# Tuning the transverse strain of SiSnC2 (P6_3mc) through the strain along [11-20] under uniaxial stress

Our aim is to find the strain along [11-20] under uniaxial stress at which SiSnC2 (P6_3mc) has a transverse strain of 0.386 %, within 0.040 %. To this end we carry out a series of SevenNet-l3i5 calculations in SevenNet 0.13.0. Here the choice is limited: a run can be performed at -1.5, -0.75, +0.75 and +1.5 %, and at no other setting.

The search opens with a run at −0.75 %, which gives 0.187 %.

So far the result is too low. Physics tells us that a crystal that is stretched in one direction usually shrinks across it, and following that hint we move to −1.5 %, where the value comes out at 0.379 %.

The run at −1.5 % gives 0.379 %, which meets the target, so we stop here after two runs.